Calculations with PBE in GPAW are used to find the share of S replaced by Se at which ZrHf3S8 (single layer) has a band gap of 1.035 eV, to within 0.030 eV. No settings other than 0, 12.5, 62.5, 75 and 100 % were considered in the runs.

A first run at 75 % gives 0.604 eV. With the value too low and only one run available, the direction is unknown. A second run is therefore made at 12.5 %, giving 1.050 eV. This result lies within the tolerance, so no further runs are made. Interpolation between the runs places exactly 1.035 eV at about 14.6 %.